We look for a bulk modulus of 195.20 GPa, within 10.00 GPa, among 16 crystals of space group P-3m1. Each candidate gets its own MACE-MPA-0 calculation in MACE 0.3.16. The table lists the mean nearest-neighbour distance of each candidate from earlier calculations.

<table>
<tr><th>candidate</th><th>mean nearest-neighbour distance (Å)</th></tr>
<tr><td>Sn3SeS2</td><td>2.95</td></tr>
<tr><td>ZrPb2O6</td><td>2.27</td></tr>
<tr><td>TaNb2C3</td><td>2.24</td></tr>
<tr><td>Zr3HfW2N6</td><td>2.24</td></tr>
<tr><td>MgCdTe2</td><td>3.02</td></tr>
<tr><td>ZrNbC2</td><td>2.32</td></tr>
<tr><td>ZrTa2Ge3</td><td>2.64</td></tr>
<tr><td>TaMo3N4</td><td>2.17</td></tr>
<tr><td>Hf2TiC2N</td><td>2.25</td></tr>
<tr><td>Ti4In2BO</td><td>2.36</td></tr>
<tr><td>SrCd2As2</td><td>2.85</td></tr>
<tr><td>ScIn3O6</td><td>2.15</td></tr>
<tr><td>Ti3Ta3Al2C4</td><td>2.26</td></tr>
<tr><td>MgSnPb4Te6</td><td>3.20</td></tr>
<tr><td>ZrHf2C2N</td><td>2.29</td></tr>
<tr><td>VWAs2</td><td>2.50</td></tr>
</table>

For crystals of space group P-3m1, mean nearest-neighbour distance and bulk modulus mostly move in opposite directions in earlier results. A larger mean nearest-neighbour distance thus points to a lower bulk modulus. This rule is limited to crystals of space group P-3m1.

The first candidate is TaMo3N4. Its bulk modulus comes out at 420.56 GPa.

Since the result is too high, the next choice is SrCd2As2, with a larger mean nearest-neighbour distance of 2.85 Å. The calculation gives 48.37 GPa.

By a linear estimate, the target corresponds to a mean nearest-neighbour distance of about 2.58 Å. Among those left, ZrTa2Ge3 (2.64 Å) is closest. The calculation gives 136.96 GPa.

A linear estimate from the last two results points to a mean nearest-neighbour distance of about 2.50 Å. The closest candidate left is VWAs2, with 2.50 Å. Its result is 197.56 GPa.

Its result meets the target of 195.20 GPa. This crystal is the answer.